For B2PN (P3m1), the strain along [1-100] under uniaxial stress is varied until the calculated uniaxial stress equals −4.422 GPa within 0.400 GPa. All runs use GFN1-xTB in tblite. Calculations are available only at the settings -1, -0.5, +0.5 and +1 %.

The first run, at +0.5 %, gives 1.998 GPa.

It is established that more stretching needs more tensile stress. Since the value so far is too high, the search moved to −1 %, where the calculation gave −4.296 GPa.

The result falls within the tolerance, which ends the search after two runs.